Calculations with PET-OMat-S in UPET are used to determine the biaxial strain in the (001) plane at which Hf4CN (I-4m2) reaches a density of 12.73 g/cm³, allowing a deviation of 0.02 g/cm³. Calculations are available only at -2.25, -1.5, -0.75 and 0 %, so the answer can be given only in terms of these settings.

The first run, at 0 %, gives 12.61 g/cm³.

It is established that stretching a crystal usually lowers its density. As the value found up to this point is too low, the search continued at −1.5 %, where the calculation gave 12.88 g/cm³.

From a straight line through the last two results, the target should be reached at about −0.67 %, and the run at the nearest available setting, −0.75 %, yields 12.74 g/cm³.

The result is thus within the tolerance, which concludes the search after three runs.

Taken together, the runs of this section appear in the following table in chronological order.

| strain (%) | density (g/cm³) |
|---|---|
| 0 | 12.61 |
| −1.5 | 12.88 |
| −0.75 | 12.74 |